# AlGa3As2P2 (Cm) with the pressure varied to match a required density

Task: find the pressure that gave AlGa3As2P2 (Cm) a density of 4.097 g/cm³, to within 0.009 g/cm³. The calculations were done with GFN1-xTB in tblite. Calculations were limited to the settings 0, 1, 2 and 3 GPa.

At 1 GPa, the first calculation gave 4.160 g/cm³. The result so far was too high. Since pressure raises the density, the next run used 0 GPa, which gave 4.095 g/cm³. This was within the tolerance of the target, and the search ended after two runs. An interpolation between the runs placed the exact value of 4.097 g/cm³ at about 0.03 GPa.